**Search for a target heat capacity at 300 K among crystals that contain scandium**

For 10 crystals that contain scandium, the question is which one reaches a heat capacity at 300 K of 24.78 J/(K·mol of atoms) within 0.30 J/(K·mol of atoms). One candidate after another is calculated with PBEsol, using VASP.

Listed below is the mean atomic mass of each candidate, known before the search.

| candidate | structure | mean atomic mass (u) |
|---|---|---|
| ScAl2N3 | P3m1 | 23.5 |
| Sc2NiPd | Heusler | 63.8 |
| ScAlIr2 | P4/mmm | 114.1 |
| CaScGeH | P-6m2 | 39.7 |
| ScIn2N3 | P-3m1 | 52.8 |
| ScBO3 | R-3c | 20.8 |
| ScAl2In | P4/mmm | 53.4 |
| MgScB4 | Pmmm | 18.8 |
| ScHfN2 | P4/mmm | 62.9 |
| ScSe | rock salt | 62.0 |

Among crystals that contain scandium, a higher mean atomic mass has mostly gone with a higher heat capacity at 300 K in earlier results. The choice of candidate follows this. As a starting point, CaScGeH is calculated, giving a heat capacity at 300 K of 20.81 J/(K·mol of atoms). Because the last result is too low, Sc2NiPd is chosen next for its higher mean atomic mass, 63.8 u. It yields 24.76 J/(K·mol of atoms). With this value inside the tolerance, the search is complete after two runs.